### Search over strain along [100] under uniaxial stress for a given effective electron mass of Y3Al2GaIn2N8 (Cm)

For Y3Al2GaIn2N8 (Cm), the effective electron mass depends on the strain along [100] under uniaxial stress. Runs with PBEsol in the unnamed plane-wave code find the strain along [100] under uniaxial stress that gives 0.480 mₑ, within 0.005 mₑ. Only the settings -1.2, 0, +1.2 and +2.4 % can be computed.

Start at -1.2 %. The run gives 0.469 mₑ. The first run used a setting at one end of the range. Its value was too low. Only settings on one side remain. The next run uses +1.2 %. It gives 0.529 mₑ. The target falls between the runs at -1.2 % and +1.2 %. The run at 0 % lies between them. It gives 0.494 mₑ. Between -1.2 % and 0 % there is no further setting. The target 0.480 mₑ lies between their results. Neither is within the tolerance. We report -1.2 % as the closest, with 0.469 mₑ. A straight line through the two results gives about -0.7 %.